Share of Cd replaced by Zn as a control parameter for the lattice parameter a of CdO (zinc blende)

The target is a lattice parameter a of 5.04 Å for CdO (zinc blende), within 0.03 Å. The corresponding share of Cd replaced by Zn is located by a sequence of PBE calculations in VASP. Runs can be performed at 0, 25, 50, 75 and 100 % and at no other settings.

The initial run is made at 50 % and yields 4.88 Å. This is too low, and a single run does not show in which direction to move. A second run is therefore made at 75 %, giving 4.76 Å. Linear estimation from the last two results places the target near 17 %. The closest setting available is 25 %, where the value is 5.02 Å. The target, 5.04 Å, is thus reached within the tolerance after three runs.